Among 10 films with (001) faces that contain oxygen, one with an electron affinity of 2.149 eV (tolerance 0.100 eV) is sought. Each candidate is calculated in turn with r2SCAN in VASP. Each candidate's band gap, taken from earlier calculations, is listed below.

| candidate | crystal structure | film | band gap (eV) |
|---|---|---|---|
| HfSnO4(001) | P2_1/c | 8.0 Å | 3.0 |
| TaNO(001) | C2/m | 12.8 Å | 2.1 |
| MgSiO3(001) | C2/c | 7.4 Å | 3.8 |
| TiO2(001) | P2_1/c | 7.5 Å | 3.3 |
| Al2Ga2GeO8(001) | C2/m | 15.2 Å | 2.1 |
| TiGeO4(001) | P2_1/c | 7.4 Å | 2.3 |
| HfO2(001) | Pnma | 6.5 Å | 4.5 |
| NaBrO3(001) | P2_13 | 13.3 Å | 5.0 |
| Zn2CuAs2O8(001) | P-1 | 18.8 Å | 1.5 |
| MgZnO2(001) | I4_1/amd | 10.6 Å | 2.0 |

The choice is guided by earlier results for films with (001) faces that contain oxygen: a larger band gap mostly means a smaller electron affinity.

TaNO(001) comes first and yields 4.223 eV. Too high, hence HfO2(001), with band gap 4.5 eV, which is larger. It gives 2.639 eV. The result is too high. NaBrO3(001), with the larger band gap of 5.0 eV, follows and gives 2.109 eV. This is the crystal sought. The search took three runs.